### The effective electron mass of crystals of space group P2 and the choice of one crystal to match a target

The target was an effective electron mass of 0.79 mₑ, with a tolerance of 0.05 mₑ, and the candidates were 14 crystals of space group P2. Each run used PBEsol in SIESTA and covered a single candidate.

Earlier calculations had given the band gap for every candidate. These values are collected in the following table.

```
candidate     band gap (eV)
SiGe2SnO8              1.70
ZrSiGeO6               4.42
Si2GeSnO8              2.67
LaYTa2O8               3.86
Nb2GaInO8              3.03
ZrHf2TiO8              2.99
Li6SbAsO8              2.80
Al2Ga2SbAs2P           0.45
SiGe2PbO8              0.68
SiGeSnO6               2.62
ZrHfSiO6               4.82
TaNbIn2O8              3.20
Li6NbAsO8              2.91
Li6BiAsO8              1.58
```

The choice was guided by earlier results for crystals of space group P2: among them, a larger band gap mostly came with a larger effective electron mass.

A first run was made for SiGe2PbO8, giving 0.16 mₑ. Since the value was below the target, the search moved to a larger band gap with SiGeSnO6, at 2.62 eV, which gave 0.50 mₑ. The linear estimate from the last two runs was a band gap of about 4.27 eV. Among the crystals left, ZrSiGeO6, at 4.42 eV, was nearest, and its calculation gave 0.84 mₑ. The value was close enough to 0.79 mₑ, and the search stopped with this crystal.